The question is which of 8 crystals of space group Pm reaches a band gap of 5.076 eV, to within 0.090 eV. Each candidate is calculated separately with r2SCAN, using the unnamed code.

Earlier calculations give the mean nearest-neighbour distance of each candidate, as listed below.

```
candidate	mean nearest-neighbour distance (Å)
Cs2AsPH4O8	1.476
HfTi2SiO8	1.888
AlIn	2.884
Al2Cu2SO3	1.946
Al2In2BiAs3	2.536
Al10Co3PtRh	2.444
In3Cu2Ag5	2.729
Pd4Ir4Si5Ge3	2.424
```

The choice is guided by earlier results for crystals of space group Pm. In these, the crystals with a larger mean nearest-neighbour distance mostly have a smaller band gap.

1. Candidate 1 is Pd4Ir4Si5Ge3, with a calculated band gap of 0.000 eV.
2. The result is below the target. The next choice is a crystal with a smaller mean nearest-neighbour distance: Cs2AsPH4O8, at 1.476 Å. It gives 5.112 eV.

The value is within the tolerance. This crystal is therefore the one sought, and the search ends after two runs.